Search over biaxial strain in the (0001) plane for a target band gap in Ga3InTeSe3 (P3m1)

We search for the biaxial strain in the (0001) plane at which the band gap of Ga3InTeSe3 (P3m1) reaches 0.75 eV within 0.02 eV, using PBE+D3(BJ) calculations in VASP 6.6.1. The available settings are limited to -2.4, -1.6, -0.8 and 0 %.

Our starting point is 0 %, with a result of 0.35 eV. Because the first run already sits at the end of the available range and its result is too low, the search continues on the one remaining side with -1.6 %, which yields 0.66 eV. A straight line through the last two runs reaches the target at about -2.06 %. The nearest available setting is -2.4 %, which gives 0.76 eV. The result meets the target of 0.75 eV within the tolerance, so the search stops after three runs.

The table below lists all runs described above in the order in which we performed them.

| strain (%) | band gap (eV) |
|---|---|
| 0 | 0.35 |
| -1.6 | 0.66 |
| -2.4 | 0.76 |